### Finding the pressure that gives MgO (P6_3/mmc) a target band gap

Using PBE0@PBE in GPAW, the pressure was adjusted from run to run to bring the band gap of MgO (P6_3/mmc) to 6.03 eV, within 0.03 eV. Geometry relaxation was done separately with PBEsol, and the resulting structures were used as they stood. The available settings are limited to 0, 4, 8, 12 and 16 GPa.

The first run, at 0 GPa, gives 5.71 eV. An undershoot at the very first run, which used the outermost setting, leaves a single direction open. Moving one step in that direction, to 8 GPa, gives 6.02 eV. The value is accepted, being within the tolerance, and the search ends.